The candidates are 9 crystals that contain cobalt. The goal is a density of 11.142 g/cm³, within 0.200 g/cm³. Each candidate is calculated separately with PET-OMat-S in UPET.

The following table lists the mean atomic mass of the candidates, which is already known.

| candidate | mean atomic mass (u) |
|---|---|
| LaCoNiGe2 (P4/mmm) | 80.36 |
| Fe5Co3Pt2 (P4/mmm) | 84.62 |
| Al3InCo2Ni2 (I4mm) | 53.88 |
| CoMoGe2 (P2_1) | 75.04 |
| CoNiPd2 (P-6m2) | 82.62 |
| Al4Co2RhRu (I4/mmm) | 53.72 |
| AlCo2Pt (Pmmm) | 84.98 |
| CoRu2 (P-62m) | 87.02 |
| MnFe2Co4Ni5 (Pmmm) | 57.99 |

For crystals that contain cobalt, earlier results show a trend. Where the mean atomic mass is higher, the density is mostly higher. The choice of candidates follows this trend.

The search starts with MnFe2Co4Ni5. The result is 8.711 g/cm³. The result lies below the target. The search moves to a higher mean atomic mass. The next candidate is CoMoGe2, with 75.04 u. It yields 8.684 g/cm³. The result for CoMoGe2 moved away from the target, against the rule of thumb. So the mean atomic mass is not all that counts. The search continues. Since the value is too low, the next crystal needs a higher mean atomic mass. CoRu2 has a mean atomic mass of 87.02 u. Its calculated value is 11.373 g/cm³. A linear estimate from the last two results points to a mean atomic mass of about 85.99 u. The closest remaining candidate is AlCo2Pt, with 84.98 u. Its result is 11.048 g/cm³. The sought crystal has been found. No further candidates are checked.